Sought here is the biaxial strain in the (0001) plane that gives TiSi6C7 (R3m) an effective electron mass of 1.000 mₑ within 0.010 mₑ. The values come from PBEsol in VASP. Sampling is restricted to -1.5, -0.75, 0, +0.75 and +1.5 %, with nothing in between.

The search begins at -1.5 %, with a result of 1.242 mₑ.

Starting from an extreme setting gave a value that was too high. That leaves settings on one side only, and -0.75 % comes next, with a result of 1.167 mₑ.

Following a straight line through the last two runs leads to about +0.92 %. At +0.75 %, nearest to that, the result is 1.046 mₑ.

From the last two results, a straight line suggests roughly +1.32 %. The nearest choice is +1.5 %, which gives 0.999 mₑ.

The target of 1.000 mₑ is met within the tolerance, and the search is complete after four runs.